**Picking a crystal by its density from crystals that contain selenium**

Which of these 13 crystals that contain selenium has a density of 6.801 g/cm³, within 0.100 g/cm³? We calculate the density for one candidate at a time, using rev-vdW-DF2 in VASP 6.6.1.

The table below lists the mean atomic mass of each candidate, which we already know.

<table>
<tr><th>candidate</th><th>structure</th><th>mean atomic mass (u)</th></tr>
<tr><td>TaNbTe2SeS</td><td>P3m1</td><td>107</td></tr>
<tr><td>Bi3Se4</td><td>R-3m</td><td>135</td></tr>
<tr><td>VMoSe4</td><td>P-6m2</td><td>77</td></tr>
<tr><td>Bi2TeSeS</td><td>C2/m</td><td>131</td></tr>
<tr><td>Pd2Se3S</td><td>P2_1</td><td>80</td></tr>
<tr><td>HfSeS</td><td>Pm</td><td>97</td></tr>
<tr><td>Sb2Te2Se</td><td>Cm</td><td>116</td></tr>
<tr><td>Pt4Te6SeS</td><td>P3m1</td><td>138</td></tr>
<tr><td>Ge2Sb2Se5</td><td>P-3m1</td><td>87</td></tr>
<tr><td>TaMoSe2S2</td><td>P-6m2</td><td>83</td></tr>
<tr><td>Ge3SnSe2S2</td><td>Pm</td><td>70</td></tr>
<tr><td>VCuTeSe</td><td>Pmm2</td><td>80</td></tr>
<tr><td>In4Se3S</td><td>P-6m2</td><td>91</td></tr>
</table>

Here is a helpful pattern from earlier results: among crystals that contain selenium, the mean atomic mass and the density mostly rise together. So we let the mean atomic mass guide our choice.

The first candidate is Ge3SnSe2S2, which gives 5.005 g/cm³.

That is too low, so next we try a crystal with a higher mean atomic mass: TaNbTe2SeS, whose mean atomic mass is 107 u. It gives 7.423 g/cm³.

A straight line through the last two results puts the target at a mean atomic mass of about 97 u. Of the crystals left, HfSeS comes nearest, with 97 u, and it gives 6.838 g/cm³.

That is the crystal we wanted. The search ends here.